**A screen of crystals of space group P4/mmm for a chosen density**

We sought, among 12 crystals of space group P4/mmm, one with a density of 6.00 g/cm³, within 0.50 g/cm³. The density was calculated for one candidate at a time, using PET-OMAD-S in UPET 0.3.1. For every candidate, the mean atomic mass is available beforehand, as listed below.

```
candidate    mean atomic mass (u)
Ni6SiGe                      56.6
HfTi3N4                      47.3
NiPt2Ru                     137.5
Al7In                        38.0
Cs2PdBr4                     98.8
K2IBr                        71.2
Ti2Ta2NbCo5                  84.5
TiTaAl5W                     68.4
BaSrF4                       50.2
ZnPdW6                      159.4
HfWSi2                      104.6
CuIr                        127.9
```

Guided by earlier results for crystals of space group P4/mmm, candidates were chosen on the basis that a higher mean atomic mass mostly goes with a higher density among them.

The first candidate, Al7In, gives a density of 3.63 g/cm³.

The result falls short of the target. Moving to a higher mean atomic mass, we calculated Ni6SiGe (56.6 u) and obtained 8.84 g/cm³.

Assuming a linear relation between the last two points, the target corresponds to a mean atomic mass of roughly 46.5 u. Among the candidates left, HfTi3N4 is closest at 47.3 u, and it yields 7.91 g/cm³.

With the results in hand and the search rule applied, the wanted crystal is expected to have a mean atomic mass between 38.0 u and 47.3 u. Among the candidates not yet tried, none lies in that range, and the search therefore ends here. The closest value was found for HfTi3N4, namely 7.91 g/cm³.